## Search among films with (0001) faces for a target surface energy

Target: a surface energy of 1.28 J/m² (within 0.04 J/m²) among 10 films with (0001) faces. Candidates are calculated one at a time with PBE using GPAW. For each candidate, the mean nearest-neighbour distance is known from earlier calculations:

```
candidate       crystal structure    film  mean nearest-neighbour distance (Å)
La2O3(0001)                 P-3m1   6.2 Å                                2.436
SiO2(0001)                 P3_221   7.4 Å                                1.601
WPb2(0001)                 P6_222  12.7 Å                                2.891
Cu(0001)                 P6_3/mmc  14.7 Å                                2.563
Fe2O3(0001)                  R-3c   8.9 Å                                1.888
Rb3Bi(0001)              P6_3/mmc   5.8 Å                                3.868
AlP(0001)                    R-3m  13.2 Å                                2.358
Al3Pt2(0001)                P-3m1  15.7 Å                                2.555
Mn3Sn(0001)              P6_3/mmc   4.3 Å                                2.645
NaMo3Se3(0001)             P6_3/m   4.5 Å                                2.644
```

Earlier results for films with (0001) faces show that those with a larger mean nearest-neighbour distance mostly have a lower surface energy. This trend guides the choice of candidates, and it applies only to films with (0001) faces. The first candidate is SiO2(0001), with a surface energy of 2.17 J/m². Above target, so a larger mean nearest-neighbour distance is needed. Al3Pt2(0001), at 2.555 Å, gives 1.45 J/m². A straight line through the last two results puts the target at a mean nearest-neighbour distance of about 2.780 Å. WPb2(0001) comes nearest among those left (2.891 Å) and gives 0.41 J/m². A linear estimate through the last two points gives a mean nearest-neighbour distance of about 2.610 Å, so NaMo3Se3(0001), at 2.644 Å, is next. It yields 0.89 J/m². The next candidate, Cu(0001), has a smaller mean nearest-neighbour distance of 2.563 Å and gives 1.28 J/m². The value lies within the tolerance, so this crystal is the answer to the search.